## Candidate search by formation energy across crystals that contain barium

Target: a formation energy of -3.4827 eV/atom, within 0.1000 eV/atom, among 9 crystals that contain barium. Each candidate is calculated in turn with LAK in VASP 6.6.1.

Below are the candidates with their volume per atom, obtained in earlier calculations.

\begin{tabular}{lr}
\hline
candidate & volume per atom (Å³) \\
\hline
CsBaBr3 (Pnma) & 41.67 \\
BaTiO3 (R3m) & 13.52 \\
BaHf2PbO6 (P4/mmm) & 14.51 \\
BaSrCd2 (Heusler) & 38.54 \\
BaSrW2O8 (I-4) & 16.13 \\
BaCaHf2O6 (P4/mmm) & 14.22 \\
BaSrZrPbO6 (F-43m) & 15.38 \\
BaMgTe4 (P2\_1/c) & 38.42 \\
BaPbO3 (I4/mcm) & 16.33 \\
\hline
\end{tabular}

Among crystals that contain barium, a larger volume per atom has mostly gone with a higher formation energy in earlier results, and the search uses this as a guide.

1. Starting with BaHf2PbO6 gives a formation energy of -3.3451 eV/atom.
2. Next, BaTiO3, picked for its smaller volume per atom of 13.52 Å³ because the last value was too high. It returns -3.4545 eV/atom.

The crystal meets the requirement, so no further candidates are checked. Total: two runs.